The task is to find which of 9 silicon-doped crystals that contain carbon comes to a change in volume per atom of 3.4 %, allowing 0.2 %. The candidates are calculated with PBEsol in GPAW, one at a time.

The table below lists the distance to the site's neighbours of each candidate, taken from earlier calculations.

| candidate | crystal structure | defect | mean distance to neighbours (Å) |
|---|---|---|---|
| Al2CS | P3m1 | Si-doped, cell of 36 atoms | 1.793 |
| GeB12C2 | Cm | Si-doped, cell of 30 atoms | 2.119 |
| Ge3C | P3m1 | Si-doped, cell of 32 atoms | 2.330 |
| Mo2C | Pbcn | Si-doped, cell of 24 atoms | 2.324 |
| Ge7C | P3m1 | Si-doped, cell of 32 atoms | 1.910 |
| HfMoC | P31m | Si-doped, cell of 27 atoms | 2.616 |
| Al4C3 | R-3m | Si-doped, cell of 28 atoms | 1.918 |
| Ti4AlGaC2 | P-6m2 | Si-doped, cell of 32 atoms | 2.306 |
| C | diamond | Si-doped, cell of 54 atoms | 1.728 |

Among silicon-doped crystals that contain carbon, a larger distance to the site's neighbours has mostly been found together with a larger change in volume per atom in earlier results, so this helped decide which candidate to try next.

Starting with Si-doped Al4C3, the change in volume per atom comes out as -1.2 %. This is too low, so the next candidate has a larger distance to the site's neighbours: Si-doped HfMoC, with 2.616 Å. It gives 3.5 %. This is within the tolerance of the target, so this crystal is the one that was looked for.